We ask which of 14 crystals of space group C2 has a formation energy of -0.78 eV/atom, within 0.09 eV/atom, and calculate the formation energy one candidate at a time with r2SCAN in the unnamed code. From earlier calculations, the mean nearest-neighbour distance of each candidate is known:

\begin{tabular}{lr}
\hline
candidate & mean nearest-neighbour distance (Å) \\
\hline
Ge3SnSe8 & 2.382 \\
LuYSi2O7 & 1.735 \\
Ga3In2N5 & 1.992 \\
Hf6Ta2Si2GeC & 2.624 \\
Si3SnO8 & 1.643 \\
ZrHf2CN2 & 2.267 \\
Al2Ga2InSb4As & 2.628 \\
Cd6TeS5 & 2.568 \\
SnC3O8 & 1.418 \\
SiC3O8 & 1.385 \\
AlGa2In3P6 & 2.426 \\
Si2SnO6 & 1.652 \\
GeC3O8 & 1.399 \\
Cu5Sn & 2.596 \\
\hline
\end{tabular}

Earlier work on crystals of space group C2 shows the formation energy mostly rising together with the mean nearest-neighbour distance, so candidates with a larger mean nearest-neighbour distance are expected to have a higher formation energy.

1. We begin with Hf6Ta2Si2GeC, which gives -0.52 eV/atom.
2. Since the value lies above the target, we choose a smaller mean nearest-neighbour distance and calculate Cd6TeS5 (2.568 Å), which gives -0.77 eV/atom.

This crystal meets -0.78 eV/atom, and the search concludes.